The task is to find, among 11 crystals of three elements, a crystal with a c-axis phonon-limited resistivity at 300 K of 9.06 μΩ cm, within 0.40 μΩ cm. The c-axis phonon-limited resistivity at 300 K is computed for one candidate after another, using PBEsol in the unnamed plane-wave code. The table lists the Drude plasma energy of each candidate. These values come from earlier calculations.

| candidate | structure | Drude plasma energy (eV) |
|---|---|---|
| TaAlIr2 | P4/mmm | 6.76 |
| InCuSn | R-3m | 7.42 |
| In3NiCu | P3m1 | 5.68 |
| RuMoGe | P-6m2 | 4.88 |
| WSiGe | I4mm | 2.80 |
| PdPtGe | I-4m2 | 6.78 |
| AgAu2Sn | P4/mmm | 6.97 |
| Rh2WMo | P4/mmm | 7.25 |
| WMoSi4 | P4/mmm | 2.55 |
| AlInP2 | R-3m | 5.48 |
| TaW2Mo | P4/mmm | 7.00 |

Earlier results give us a guide for crystals of three elements. In them, the Drude plasma energy and the c-axis phonon-limited resistivity at 300 K mostly move in opposite directions. So a higher Drude plasma energy points to a lower c-axis phonon-limited resistivity at 300 K.

Step 1: calculate PdPtGe. The result is 4.26 μΩ cm. Too low. Next comes AlInP2, with a lower Drude plasma energy of 5.48 eV. It yields 38.24 μΩ cm. From the last two points, a straight line predicts a Drude plasma energy of roughly 6.60 eV. The nearest remaining crystal is TaAlIr2, with 6.76 eV. It yields 6.89 μΩ cm. The result falls short of the target. The next candidate should have a lower Drude plasma energy. We take In3NiCu, whose Drude plasma energy is 5.68 eV, and obtain 8.93 μΩ cm. The value matches the target within the tolerance. This crystal is the one sought, found after four runs.